### Maximum zone-centre vibration frequency of MgTe (zinc blende) as a function of share of Te replaced by Se

Goal: the share of Te replaced by Se where MgTe (zinc blende)'s maximum zone-centre vibration frequency comes to 284 cm⁻¹, within 1 cm⁻¹. Calculations are done with PBEsol in VASP. The choice of setting is limited to 0, 25, 50, 75 and 100 %.

The calculation at 100 % comes first. It gives 315 cm⁻¹. Run one used an end setting and came out too high. That leaves settings on one side only. Next is 50 %, which gives 301 cm⁻¹. The value moved toward the target but did not reach it. A run further on, at 25 %, gives 288 cm⁻¹. The last step helped, but more is needed. So the next run is at 0 %. It gives 281 cm⁻¹. No available setting hits 284 cm⁻¹. It lies between the results for 0 % and 25 %, and both are outside the tolerance. The best is 0 %, with 281 cm⁻¹. A straight line between the two results gives about 11 %.